Aim: find the strain along [100] under uniaxial stress at which ScInCdO4 (Imma) has a volume per atom of 13.943 Å³, within 0.020 Å³. The runs use PBE in VASP 6.6.1. For reference, the available settings are -3, -1.5, 0, +1.5 and +3 %, and no others.

Starting at -3 %, the result is 13.819 Å³.

Because stretching a crystal usually gives it more volume, and the current value is too low, 0 % is the setting to try next. It gives 13.989 Å³.

By a linear estimate the target sits at about -0.8 %, so the next run is at the nearest available setting, -1.5 %. Result: 13.906 Å³.

Closing this one unmatched. -1.5 % is the closest result (13.906 Å³), but like its neighbour it sits outside the tolerance. Since 13.943 Å³ lies between the results for -1.5 % and 0 %, a straight-line estimate puts it at about -0.8 %.